### Mean nearest-neighbour distance of crystals of four elements: locating a target value

Which of the 9 crystals of four elements has a mean nearest-neighbour distance of 2.20 Å, within 0.03 Å, is found by calculating candidates in turn with PBE in the unnamed code.

For each candidate, the mean atomic mass is already available:

```
candidate   structure  mean atomic mass (u)
YTiAl2O6        I-42m                 28.67
Ba2CuI2Cl4     I4/mmm                 81.53
SnPb2TeS2        I4mm                120.80
Ca4BiSbO         I4mm                 72.44
K4NbSbO6           P3                 38.92
Sc3AlGaN5         R3m                 30.16
Zn4Cd4Te7S         Cm                102.28
Y2ScTiO6         I4/m                 36.66
AlGa2AsP2        P3m1                 50.55
```

Within crystals of four elements, earlier results show that candidates with a higher mean atomic mass mostly have a larger mean nearest-neighbour distance. The next candidate is chosen accordingly.

Zn4Cd4Te7S is calculated first and gives 2.66 Å.

The last result is too high, so the next candidate has a lower mean atomic mass: AlGa2AsP2, with 50.55 u. It gives 2.40 Å.

Too high. Next is a crystal with a lower mean atomic mass, namely Sc3AlGaN5 (30.16 u), which gives 2.18 Å.

This is the crystal that was looked for. The search took three runs.